A crystal with a chosen minimum direct gap among crystals with the rock-salt structure

Which of 10 crystals with the rock-salt structure has a minimum direct gap of 4.618 eV, within 0.100 eV? The minimum direct gap was calculated with r2SCAN in VASP, one candidate at a time. Structures were relaxed with PBEsol first, and the properties were then calculated on those fixed structures with a different method.

The table below gives the mean atomic mass of each candidate, which is known beforehand.

```
candidate  mean atomic mass (u)
KF                        29.05
CaSe                      59.52
CsI                      129.91
CdS                       72.23
CaS                       36.07
MgO                       20.15
CaO                       28.04
AlN                       20.49
SrS                       59.84
MgS                       28.18
```

For crystals with the rock-salt structure, previous calculations suggest a simple rule: where the mean atomic mass is higher, the minimum direct gap is mostly smaller. The next candidate is picked accordingly.

A first calculation for MgO yields a minimum direct gap of 5.574 eV. The result lies above the target. We therefore moved to a higher mean atomic mass and tried CaS (36.07 u), which gives 3.588 eV. A straight-line estimate through the last two results lands at a mean atomic mass of about 27.81 u. Since CaO, at 28.04 u, is closest among the rest, it was run next and gave 4.551 eV. That settles it. This crystal is the one looked for, after three runs in total.